I tried to determine the biaxial strain in the (001) plane at which Sn (diamond) reaches a density of 5.647 g/cm³, allowing a deviation of 0.010 g/cm³. All runs were done with MACE-MPA-0 in MACE 0.3.16. My calculations are limited to the settings -3, -1.5, 0, +1.5 and +3 %.

The first calculation was at −1.5 %, and the result was 5.575 g/cm³. Because stretching a crystal usually lowers its density, and my value was too low, I tried −3 % next and obtained 5.652 g/cm³. Because this result is within the tolerance of the target, I did not need any further runs. From an interpolation between the runs, 5.647 g/cm³ itself would be reached at about −2.90 %.